This search aims to find the strain along [001] under uniaxial stress at which Ir3Ge7 (Im-3m) attains a density of 11.01 g/cm³, to within 0.01 g/cm³, using r2SCAN calculations in GPAW. Runs were possible at -1, -0.5, 0, +0.5 and +1 % and at no other settings, which limits the question to these points.

A first calculation at 0 % gives 10.96 g/cm³. The value so far was too low. Because stretching a crystal usually lowers its density, the next run used -0.5 %, which gave 10.98 g/cm³. A straight line through the last two runs reaches the target at about -1.25 %. The nearest available setting is -1 %, which gives 11.01 g/cm³. The value is therefore acceptable, and the search concludes after three runs in total.